I looked for a crystal among 11 crystals that contain zinc whose minimum direct gap is 0.273 eV, allowing 0.050 eV either way, using LDA in Quantum ESPRESSO 7.5 on one candidate at a time. The crystal structures were relaxed beforehand with r2SCAN+rVV10, not with the method used here. The candidates and their mean atomic masses, which are already known:

```
candidate         mean atomic mass (u)
ZnCdPb2O4 (P4mm)                  82.0
ZnSn3O4 (Amm2)                    60.7
Mg2ZnGe3O6 (Pm)                   35.7
ZnSn3O4 (P4mm)                    60.7
Mg2ZnSn3O6 (Pm)                   47.2
ZnSnTe2 (P-6m2)                  109.8
ZnPbSe2 (P-6m2)                  107.6
ZnPbSe2 (Cm)                     107.6
Zn3GeO4 (R3m)                     41.6
ZnSnSe2 (P-6m2)                   85.5
ZnPbO2 (P4mm)                     76.1
```

Among crystals that contain zinc, a higher mean atomic mass has mostly gone with a smaller minimum direct gap in earlier results, so I let that guide which candidate to try.

For Mg2ZnSn3O6, the first candidate, I get 1.456 eV. Too high, so I move to a higher mean atomic mass and pick ZnPbSe2 (P-6m2) (107.6 u). The result is 0.294 eV. This crystal meets the target within the tolerance, and I stopped after two runs.